The question is which of 12 crystals that contain hafnium has a longitudinal speed of sound of 6.16 km/s, within 0.09 km/s. The longitudinal speed of sound is calculated with SevenNet-0 in SevenNet 0.13.0, for one candidate at a time. The table lists each candidate with its mean atomic mass, which is already known.

| candidate | mean atomic mass (u) |
|---|---|
| ZrHfSn2O8 (P2_1) | 52.9 |
| Hf2TaWC4 (C2/m) | 96.2 |
| HfTiPb2O6 (P4mm) | 73.7 |
| BaHf2PbO6 (Amm2) | 79.8 |
| HfTaNb2O8 (Pmmm) | 56.1 |
| ZrHfSi4 (P2/c) | 63.7 |
| Ba2SrHf3O9 (P4/mmm) | 69.4 |
| HfZn2SnO6 (R3) | 52.4 |
| HfGe2SnO8 (Cmmm) | 47.5 |
| Hf2FeNiO6 (R3) | 56.8 |
| Zr3HfN4 (P4/mmm) | 63.5 |
| ZrHf3N4 (Pm-3m) | 85.3 |

Among crystals that contain hafnium, the mean atomic mass and the longitudinal speed of sound mostly move in opposite directions. So a higher mean atomic mass points to a lower longitudinal speed of sound. This guides the next choice.

1. The search begins with ZrHfSn2O8, which gives 6.50 km/s.
2. The result is too high. The next candidate is Hf2FeNiO6, with a higher mean atomic mass of 56.8 u. It gives 4.53 km/s.
3. This is too low. So the next candidate should have a lower mean atomic mass. It is HfTaNb2O8, with a mean atomic mass of 56.1 u. It gives 6.11 km/s.

The value is close enough to 6.16 km/s. This crystal is therefore the answer.